The search covers 12 point defects in crystals that contain oxygen. The goal is a change in volume per atom within 0.20 % of 5.15 %, computed with PBEsol in GPAW for one candidate after another. The table lists the distance to the site's neighbours of each candidate, taken from earlier calculations.

```
candidate  crystal structure                      defect  mean distance to neighbours (Å)
K2CdSe2O6               R-3m  Al-doped, cell of 44 atoms                           1.7030
MgAl2O4                  R3m                      25% Ge                           2.0655
ZrHfO4                P2_1/m  In-doped, cell of 24 atoms                           2.2166
BaSrTi2O6               Amm2                     8.33% F                           2.1073
GeSn3O8                 Immm   N-doped, cell of 24 atoms                           2.0604
HfWO5                   Pmm2                       10% N                           2.0269
Ba3Zr2O7              I4/mmm   P-doped, cell of 24 atoms                           2.6532
Ba2ZrHfO6             P4/mmm  As-doped, cell of 30 atoms                           2.5443
Ba2PbO4               I4/mmm                    12.5% Cl                           2.6853
K2ZrWO6               P4/mmm  Sb-doped, cell of 40 atoms                           1.9946
Ge2N2O                Cmc2_1   P-doped, cell of 30 atoms                           2.2809
MgZnGe2O6                 R3  Sb-doped, cell of 40 atoms                           2.0513
```

Earlier calculations on point defects in crystals that contain oxygen show distances to the site's neighbours and changes in volume per atom rising mostly together: a larger distance to the site's neighbours tends to come with a larger change in volume per atom. The search relies on this.

For Sb-doped K2ZrWO6, the first candidate, the calculated change in volume per atom is -1.89 %. The result lies below the target. A crystal with a larger distance to the site's neighbours comes next, As-doped Ba2ZrHfO6 (2.5443 Å), and gives 4.77 %. The last two results, joined by a straight line, point to a distance to the site's neighbours of roughly 2.5757 Å. Among those left, P-doped Ba3Zr2O7 is closest at 2.6532 Å, and its result is 5.03 %. The result meets the target, so this crystal ends the search.